# Biaxial strain in the (001) plane as a handle on the effective electron mass of ZrHfSiGeO8 (I-4m2)

We look for the biaxial strain in the (001) plane at which ZrHfSiGeO8 (I-4m2) has an effective electron mass of 2.74 mₑ, within 0.05 mₑ, using r2SCAN in VASP 6.6.1. We took the structures as relaxed with PBE and did not relax them again. We can run the calculations at 0, +1.2, +2.4 and +3.6 %, and at no other settings.

Starting at 0 %, we get 1.67 mₑ. An extreme setting was used first, and the result was too low. The remaining candidates all lie on one side of it. Next is +2.4 %, with a result of 2.30 mₑ.

A linear estimate from the last two runs puts the target near +4.1 %. We run at +3.6 %, the closest setting available, and get 2.75 mₑ. The result lies within the tolerance, and the search is done after three runs.